A target band gap among crystals that contain lanthanum

Among 14 crystals that contain lanthanum, the aim is to find one with a band gap of 6.08 eV, within 0.20 eV, calculating one candidate at a time with HSE06 in the unnamed plane-wave code. All calculations start from structures relaxed earlier with r2SCAN.

Already known for all candidates, the mean atomic mass is collected in the table below.

| candidate | structure | mean atomic mass (u) |
|---|---|---|
| LaAl2BiO6 | P-3m1 | 50 |
| LaScSe3 | Pnma | 84 |
| LaLuAl2O6 | P-3m1 | 46 |
| La2SiGeO7 | Cm | 45 |
| LaN | wurtzite | 76 |
| LaLuNb2S8 | I-4 | 63 |
| LaZrN2 | R-3m | 65 |
| SrLaNb2O6 | I-42m | 51 |
| La4TeSO4 | Cmmm | 78 |
| LaYSe3 | Pnma | 93 |
| LaCuO2 | R-3m | 59 |
| LaTaO4 | C2/c | 64 |
| La2Ni2Sn | P4/mbm | 103 |
| La2SbTe3 | P4/nmm | 130 |

Earlier results for crystals that contain lanthanum show that those with a higher mean atomic mass mostly have a smaller band gap. This guides the choice among the candidates.

For LaAl2BiO6, the first candidate, the band gap comes out as 3.32 eV. Since the value is too low, a crystal with a lower mean atomic mass is chosen next. This is La2SiGeO7, with 45 u, and it gives 6.01 eV. The tolerance is satisfied, which identifies this crystal as the one the search was looking for.